This section finds the biaxial strain in the (001) plane that gives Al7Cu (C2/m) a volume per atom of 15.2 Å³. The tolerance is 0.1 Å³. PET-OMat-S calculations in UPET are used. The choice of setting is limited to -3.6, -2.4, -1.2 and 0 %.

The search begins at -2.4 %, which gives 15.4 Å³.

The value so far is too high. Since stretching a crystal usually gives it more volume, the next setting is -3.6 %. It gives 15.2 Å³. This lies within the tolerance. The search stops here, after two runs.